Share of Ti replaced by Hf as a handle on the lattice parameter b of Ti3Nb2C2N3 (Imm2)

The question here is which share of Ti replaced by Hf brings the lattice parameter b of Ti3Nb2C2N3 (Imm2) to 4.447 Å, with a tolerance of 0.002 Å. The runs were done with PET-OMat-S in UPET. The set of possible settings is limited to 0, 33.3, 66.7 and 100 %.

Our first run is at 0 %. It yields 4.363 Å. Starting from an extreme setting gave a value that is too low. That leaves settings on one side only, and the next run, with 66.7 %, gives 4.448 Å. This is within the tolerance, so the search ends here. If we interpolate between the runs, 4.447 Å itself corresponds to about 65.9 %.